## Search among crystals of space group Immm for a given bulk modulus

Of 17 crystals of space group Immm, the one whose bulk modulus equals 271.73 GPa to within 9.00 GPa is to be identified. Calculations are done singly, with PET-OMat-S using UPET. The table below lists the volume per atom of the candidates, taken from previous calculations.

```
candidate,volume per atom (Å³)
Sc6GaInN8,11.54
TiIr2WO8,11.22
Hf4TiB5,13.64
Ti4NbN5,9.92
Sc3In2N5,12.14
GaSb,24.10
Zr3Hf2N5,11.94
Nb3CN2,11.27
Cu3BrCl2,17.58
Al6Co2Pt,15.91
Hf3VO8,12.13
Zr2HfN3,11.98
Sc2Se3,24.76
Y4InN5,14.43
CoIr2Si6,14.73
Ni3Pd2,12.74
Ag2Mo,16.79
```

The choice is guided by a trend seen in earlier results for crystals of space group Immm: where the volume per atom is larger, the bulk modulus is mostly lower.

1. The search began with Zr2HfN3. Its bulk modulus came out as 241.29 GPa.
2. The value lies below the target. The next calculation was for Ti4NbN5, which has a smaller volume per atom (9.92 Å³), and the result was 277.13 GPa.

The result matches the target of 271.73 GPa, so this is the crystal that was looked for. The search took two runs.